The biaxial strain in the (0001) plane at which WMoS4 (P-3m1) attains a given mean nearest-neighbour distance

Calculations with r2SCAN+D3(BJ)+SOC in the unnamed plane-wave code serve to find the biaxial strain in the (0001) plane at which the mean nearest-neighbour distance of WMoS4 (P-3m1) equals 2.406 Å within 0.001 Å. No settings other than -0.5, 0, +0.5 and +1 % were accessible to the calculations.

A first calculation at 0 % gives 2.402 Å. Since stretching a crystal usually moves its atoms apart and the present value is too low, +1 % is the natural next setting. It yields 2.409 Å. By a linear estimate from the last two runs, the target lies at about +0.57 %. The nearest setting, +0.5 %, yields 2.406 Å. The result meets the target of 2.406 Å within the tolerance, so the search stops here.